At which biaxial strain in the (001) plane does the volume per atom of YZn (CsCl type) come to 22.09 Å³, within 0.04 Å³? AM05 calculations in Quantum ESPRESSO 7.5 were used to find out. Runs were restricted to -2, -1, 0, +1 and +2 %.

At 0 %, the initial run yielded 21.89 Å³. The last result was too low. The next setting, +2 %, was chosen on the side indicated by the fact that stretching a crystal usually gives it more volume. It gave 22.30 Å³. A straight line through the last two runs reached the target at about +1.0 %. The nearest available setting was +1 %, which gave 22.07 Å³. That value lay within the tolerance, and the search was closed.

A complete log of the runs, in order of execution, follows.

```
strain (%),volume per atom (Å³)
0,21.89
2,22.30
1,22.07
```